Selection of a crystal with a given minimum direct gap from a set of crystals of three elements

The task is to identify which of 13 crystals of three elements has a minimum direct gap of 0.97 eV within 0.10 eV. Candidates are calculated one after another with PW91, using VASP 6.6.1. Earlier calculations provide the formation energy of every candidate, as summarised in the table below.

| candidate | structure | formation energy (eV/atom) |
|---|---|---|
| MgPbSe2 | R-3m | -0.90 |
| Si3Ge4Sn | P-4m2 | 0.07 |
| HfTiO4 | P4/nbm | -3.35 |
| Al2SbP | R3m | -0.35 |
| ZrPtGe | half-Heusler | -1.02 |
| MgIn2O4 | spinel | -1.96 |
| LaLuO3 | I4/mcm | -3.56 |
| MgGeN2 | R-3m | -0.37 |
| MgAl2O4 | spinel | -3.10 |
| ZrGeO4 | P-4m2 | -2.37 |
| LaScO3 | P3m1 | -3.44 |
| MgSc2O4 | spinel | -3.39 |
| Mg3SeS2 | P3m1 | -1.40 |

Among crystals of three elements, earlier results indicate that the minimum direct gap is mostly smaller where the formation energy is higher. This trend was used in selecting candidates.

A first calculation is performed for MgIn2O4 and yields a minimum direct gap of 1.86 eV. As the value exceeds the target, a candidate with a higher formation energy is chosen, namely ZrPtGe (-1.02 eV/atom), which yields 1.71 eV. With the result above the target, Al2SbP is selected next for its higher formation energy of -0.35 eV/atom. This yields 0.33 eV. Based on a straight line through the last two values, the target lies at a formation energy of approximately -0.66 eV/atom. The closest candidate not yet calculated is MgPbSe2, at -0.90 eV/atom, and its result is 0.91 eV. This is within the tolerance of the target, 0.97 eV, and this crystal is therefore identified as the one sought. The search ended after four runs.